We look for a crystal among 12 films that contain magnesium whose work function is 3.68 eV, within 0.05 eV. The work function is calculated with PBE, using VASP, for one candidate after the other.

Earlier calculations give the mean nearest-neighbour distance for every candidate, as shown in the following table.

| candidate | crystal structure | film | mean nearest-neighbour distance (Å) |
|---|---|---|---|
| SrCaMg2(11-20) | – | 7 Å, Sr at the surface | 3.33 |
| LaMgHg2(110) | Heusler | 5.3 Å | 3.17 |
| LaMgAlAu(110) | F-43m | 7.6 Å | 2.97 |
| Mg2ZnPd(110) | Heusler | 4.6 Å | 2.71 |
| MgPb(11-20) | R-3m | 7.1 Å | 3.02 |
| MgCd(110) | – | 8 Å, Cd at the surface | 2.98 |
| BaSrMg2(010) | Cm | 6.1 Å | 3.31 |
| Mg3Cd(0001) | P6_3/mmc | 7.6 Å | 3.14 |
| Mg3ScCd2(110) | – | 8 Å, Sc at the surface | 3.00 |
| MgNiBi(110) | half-Heusler | 4.4 Å | 2.54 |
| Mg2In7(111) | – | 10 Å, Mg at the surface | 3.12 |
| Mg3Zn2Cu3O8(100) | – | 8 Å, Cu at the surface | 2.08 |

In earlier results for films that contain magnesium, the mean nearest-neighbour distance and the work function mostly move in opposite directions, so a larger mean nearest-neighbour distance points to a smaller work function. This guides the choice.

A first calculation for MgNiBi(110) gives 4.00 eV.

Too high. The next choice is Mg2ZnPd(110), with a larger mean nearest-neighbour distance of 2.71 Å, and it yields 3.67 eV.

Since this is close enough to 3.68 eV, we have found the crystal and stop here after two runs.